## Searching crystals that contain hafnium for a target shear modulus

Target: a shear modulus of 102.50 GPa, within 4.00 GPa, among 14 crystals that contain hafnium. Candidates were calculated one by one with PBEsol in the unnamed code. Previous calculations provide the volume per atom for every candidate, listed below.

```
candidate          volume per atom (Å³)
Hf2CrCN2 (P3m1)                  10.680
Hf3CuN4 (Pm-3m)                  11.033
HfTi2TaN4 (I-4m2)                10.171
HfTiWSi6 (P2)                    14.215
Hf3NbN4 (Pmmm)                   11.191
Hf2CO (P-3m1)                    11.946
HfGeO4 (I4_1/amd)                11.597
Y3HfN4 (Cmmm)                    13.393
Hf3TiN4 (Cmmm)                   10.944
HfTiSi3Ge (C2)                   15.201
ZrHfCN (P4/mmm)                  12.044
HfZn2Ge (P4/mmm)                 15.798
HfTi2MoN4 (Pmm2)                  9.931
HfVSiC (P4/mmm)                  13.802
```

Going by earlier results for crystals that contain hafnium, candidates with a larger volume per atom should mostly have a lower shear modulus, so the choice is made on that basis.

1. The search starts with HfTi2MoN4, giving 163.29 GPa.
2. Above the target, hence a larger volume per atom: Y3HfN4, with 13.393 Å³, gives 147.28 GPa.
3. The value is too high, so the next candidate, HfTiSi3Ge, has a larger volume per atom (15.201 Å³). It yields 103.53 GPa.

That identifies the crystal sought, and no further candidates are needed.